Screening crystals of space group P6_222 for a given band gap

Among 10 crystals of space group P6_222, one with a band gap of 5.6 eV, within 0.3 eV, is sought. Calculations use LDA in GPAW, for one candidate at a time. Earlier calculations give the mean nearest-neighbour distance of each candidate. The table lists these values.

```json
[
  {"candidate": "BeF2", "mean nearest-neighbour distance (Å)": 1.540},
  {"candidate": "CO2", "mean nearest-neighbour distance (Å)": 1.376},
  {"candidate": "CrSi2", "mean nearest-neighbour distance (Å)": 2.440},
  {"candidate": "MoSi2", "mean nearest-neighbour distance (Å)": 2.539},
  {"candidate": "WSi2", "mean nearest-neighbour distance (Å)": 2.548},
  {"candidate": "TiO2", "mean nearest-neighbour distance (Å)": 1.794},
  {"candidate": "WAs2", "mean nearest-neighbour distance (Å)": 2.682},
  {"candidate": "Al2W", "mean nearest-neighbour distance (Å)": 2.623},
  {"candidate": "SiSe2", "mean nearest-neighbour distance (Å)": 2.289},
  {"candidate": "SiO2", "mean nearest-neighbour distance (Å)": 1.614}
]
```

In earlier results for crystals of space group P6_222, the mean nearest-neighbour distance and the band gap mostly move in opposite directions. A larger mean nearest-neighbour distance thus points to a smaller band gap. This guides the choice.

The search begins with BeF2, which gives a band gap of 7.9 eV. Too high. The next candidate should have a larger mean nearest-neighbour distance. TiO2, at 1.794 Å, gives 3.5 eV. A linear estimate from the last two results points to a mean nearest-neighbour distance near 1.673 Å. The closest remaining candidate is SiO2 (1.614 Å). Its result is 5.5 eV. This meets the target of 5.6 eV, so the search ends here.